## Screening crystals that contain hafnium for a target band gap

Which of these 14 crystals that contain hafnium has a band gap of 0.34 eV, within 0.03 eV? We calculate the band gap one candidate at a time, using PBE+rVV10L in VASP 6.6.1. All geometries come from a prior relaxation with PBE+D3(BJ). Candidates and their known mean atomic mass:

| candidate | structure | mean atomic mass (u) |
|---|---|---|
| HfTe5 | Cmcm | 136 |
| Hf2SeS3 | P3m1 | 89 |
| ZrHfS4 | C2/m | 66 |
| HfPtTe4 | P2/m | 147 |
| ZrHfCl8 | P2 | 55 |
| HfSeS | P3m1 | 97 |
| Zr2HfTeSe5 | Cm | 98 |
| ZrHf2S6 | C2/m | 71 |
| Hf2Se3S | Cm | 104 |
| ZrHf3S8 | P2/m | 74 |
| ZrHf2TiS8 | P2/m | 63 |
| ZrHfSe2S2 | P3m1 | 82 |
| HfTaTe4 | P2/m | 145 |
| Hf3Sn3Te4Se2S6 | P3 | 97 |

Earlier results for crystals that contain hafnium show that a higher mean atomic mass mostly goes with a smaller band gap. This guides the choice.

First candidate: HfSeS. Its band gap is 0.53 eV. Too high. Next is a crystal with a higher mean atomic mass: Hf2Se3S, at 104 u. It gives 0.35 eV. This is the crystal in question, and the search is done.